Search over thickness of a film with (100) faces for a chosen mean nearest-neighbour distance of KMnP (P4/nmm)

Question: at which thickness of a film with (100) faces does the mean nearest-neighbour distance of KMnP (P4/nmm) reach 2.548 Å, within 0.002 Å? Answered with PBE calculations in VASP 6.6.1. The available settings are 3.8, 5.7, 7.6 and 9.5 Å, and no runs can be made at other values.

Run 1 at 7.6 Å yields 2.586 Å. This is too high, but one point gives no direction. Trying 3.8 Å, which gives 2.548 Å. That is near enough to 2.548 Å, so the search ends after two runs.